**Finding the share of Ca replaced by Mg that gives CaNiH3 (cubic perovskite) a target volume per atom**

For CaNiH3 (cubic perovskite), we search for the share of Ca replaced by Mg that gives a volume per atom of 7.949 Å³ within 0.070 Å³, using MACE-MPA-0 in MACE. The data set contains runs at 0, 33.3, 66.7 and 100 % only.

Starting at 33.3 %, the calculation gives 8.418 Å³. That is too high, and one run does not show which way to go, so a second run follows at 0 %. It gives 8.876 Å³.

The last two runs, joined by a straight line, point to about 67 %. The closest available setting, 66.7 %, gives 7.933 Å³. The target, 7.949 Å³, is reached within the tolerance, and the search stops.